The question addressed here is which of 10 single layers reaches an effective hole mass of 0.79 mₑ, allowing a deviation of 0.07 mₑ. Candidates were calculated singly with PBE in CP2K 2026.2. The following table lists the band gap of each candidate, taken from earlier calculations.

```json
[
  {"candidate": "InBi2SbTe6", "band gap (eV)": 0.38},
  {"candidate": "Bi4Sb2Se9", "band gap (eV)": 0.58},
  {"candidate": "TeO2", "band gap (eV)": 2.33},
  {"candidate": "In4Se3S", "band gap (eV)": 1.43},
  {"candidate": "Sn2SeS", "band gap (eV)": 1.15},
  {"candidate": "LuBiI6", "band gap (eV)": 2.89},
  {"candidate": "GaN", "band gap (eV)": 2.11},
  {"candidate": "La2Bi2Se3SO2", "band gap (eV)": 0.78},
  {"candidate": "LaBiSe2O", "band gap (eV)": 0.95},
  {"candidate": "WO2", "band gap (eV)": 1.38}
]
```

In earlier results for single layers, crystals with a larger band gap have mostly shown a larger effective hole mass. This observation is used to choose among the candidates.

A first calculation on LuBiI6 yields 1.82 mₑ. The value lies above the target. GaN, whose band gap is smaller at 2.11 eV, is therefore calculated next and gives 1.22 mₑ. Linear estimate from the last two points: target at a band gap of about 1.55 eV. Closest remaining candidate: In4Se3S, at 1.43 eV. Result: 4.23 mₑ. The result for In4Se3S does not follow the expected trend and moves away from the target. The band gap is therefore only a partial guide, and further candidates are considered. The next candidate is InBi2SbTe6, selected for its smaller band gap of 0.38 eV, since the previous value was too high. Its result is 0.56 mₑ. The last two results define a straight line. It reaches the target at a band gap of about 0.45 eV. Among those left, Bi4Sb2Se9 is closest, at 0.58 eV, and gives 0.80 mₑ. This crystal meets the target within the tolerance and is the one sought.